## Finding the isotropic strain that gives AlN (wurtzite) the wanted shortest interatomic distance

The question is at which isotropic strain the shortest interatomic distance of AlN (wurtzite) reaches 1.903 Å, within 0.003 Å. I answered it with PBEsol calculations in the unnamed code. We can only run at 0, +0.6, +1.2, +1.8, +2.4 and +3 %, which means the closest match among those is the best we can report.

Starting at 0 %, the result is 1.891 Å. The value so far is too low. Since stretching the lattice lengthens the bonds, the next setting to try is +1.2 %, which gave 1.915 Å. Drawing a straight line through the last two results puts the target at roughly +0.60 %. The closest available setting, +0.6 %, gives 1.903 Å. This one is inside the tolerance, which ends the search.

The table below gathers every run from the steps above, in chronological order.

```
strain (%)  shortest distance (Å)
0                           1.891
1.2                         1.915
0.6                         1.903
```